**Screening films that contain magnesium by surface energy**

8 films that contain magnesium are candidates. Target surface energy: 1.061 J/m², within 0.030 J/m². Each is calculated in turn with HSE06 in the unnamed code. From earlier calculations, the candidates have the following mean nearest-neighbour distances.

```
candidate	crystal structure	film	mean nearest-neighbour distance (Å)
MgTiO3(11-20)	R3c	5.1 Å	1.844
Mg4VO5(001)	I4/m	8.5 Å	2.087
Mg2CdSeS2(100)	Cmc2_1	18.5 Å	2.457
La2MgMnO6(11-20)	R-3	8.2 Å	1.968
Sr2MgSb2(100)	Cmc2_1	9.5 Å	2.984
MgZn2N2(10-11)	P-3m1	7.7 Å	2.070
Mg2Zn2HgSe5(100)	I-4m2	6.2 Å	2.487
Mg2Zn3TeSe4(11-20)	R3m	8.2 Å	2.473
```

Among films that contain magnesium, a larger mean nearest-neighbour distance has mostly gone with a lower surface energy in earlier results. The choice follows this.

The first candidate, La2MgMnO6(11-20), gives 1.196 J/m².

To bring the result down, Mg4VO5(001) was tried, having a larger mean nearest-neighbour distance of 2.087 Å. It gives 1.014 J/m².

By a straight line through the last two points, the target lies near 2.056 Å in mean nearest-neighbour distance. MgZn2N2(10-11) (2.070 Å) is nearest and gives 1.061 J/m².

This crystal meets the target of 1.061 J/m² within tolerance. Search ends.